# The minimum direct gap of SnPbO2 (P4/nmm) as a function of number of layers

The aim is to find the number of layers that brings the minimum direct gap of SnPbO2 (P4/nmm) to 1.72 eV, to within 0.03 eV. Calculations use LDA in PySCF 2.15.1. Geometries were relaxed with rev-vdW-DF2 before the runs reported here. Any run has to use one of 1, 2, 3 and 4 layers.

We start at 4 layers and obtain 1.66 eV. Starting from an extreme setting left just one direction open once the first value proved too low. Next in line is 2 layers, which yields 2.11 eV. The results at 2 layers and 4 layers enclose the target, so 3 layers comes next and yields 1.73 eV. Since this falls within the tolerance, no further run is needed.